The task is to pick from 14 crystals of space group Pm that contain nitrogen the one whose band gap comes within 0.10 eV of 2.99 eV. Calculations with r2SCAN in the unnamed plane-wave code are run for one candidate at a time. The calculations were done on structures relaxed beforehand with a separate method, PBEsol. For each candidate we already know the mean atomic mass, as shown in the following table.

```
candidate     mean atomic mass (u)
GaIn3Sb3N                     99.2
Hf3Nb2Cr3N8                   61.8
SiGeSn4N8                     49.1
Sc4AlInN6                     33.8
HfSi3Ge2N8                    37.1
Si2Ge3SnN8                    36.1
ZrSi3Ge2N8                    30.9
Hf3Ge3N8                      61.8
VSnN2F2                       39.3
Y4AlGaIn4N10                  52.6
GaIn3Sb2N2                    85.7
Sn2CN4                        43.6
Al2Ga4Sb2PN3                  54.1
Si3Ge3N8                      29.6
```

For crystals of space group Pm that contain nitrogen, earlier results indicate that mean atomic mass and band gap mostly run against each other. A higher mean atomic mass tends to mean a smaller value of band gap, and we let this steer the search.

First we calculate Y4AlGaIn4N10 and obtain a band gap of 1.93 eV. This is too low, so we turn to a crystal with a lower mean atomic mass: Si2Ge3SnN8, whose mean atomic mass is 36.1 u. It gives 2.69 eV. The straight line through the two latest results meets the target at a mean atomic mass of about 29.6 u. Among the remaining crystals Si3Ge3N8, with 29.6 u, is closest, and its result is 3.81 eV. From a linear estimate through the last two results, the target should lie at a mean atomic mass near 34.4 u. Of the candidates still open, Sc4AlInN6 at 33.8 u is nearest. It gives 1.29 eV. A straight line through the last two results puts the target at a mean atomic mass of about 31.0 u. Of the candidates left, ZrSi3Ge2N8 comes nearest with 30.9 u, and it gives 2.94 eV. This is the crystal we were looking for, and it took five runs to find it.